We want the pressure at which HgCdSe2 (P-4m2) has a change in volume per atom of −2.42 %, with a tolerance of 0.30 %. Each run is an LDA calculation in Quantum ESPRESSO. Runs can be done at 1, 2, 3 and 4 GPa, and at no other setting.

We start at 1 GPa. The result is −1.64 %. The result of the first run, made at the edge of the range of settings, was above the target. This leaves settings on one side only. Of these, 2 GPa is run next, with the result −3.14 %. Here the search stops without success. The closest result is −3.14 %, from 2 GPa. It is one of two neighbouring settings, 1 GPa and 2 GPa, whose results lie on either side of the target of −2.42 %. Neither is within the tolerance. A straight line between these two results meets the target at about 1.5 GPa.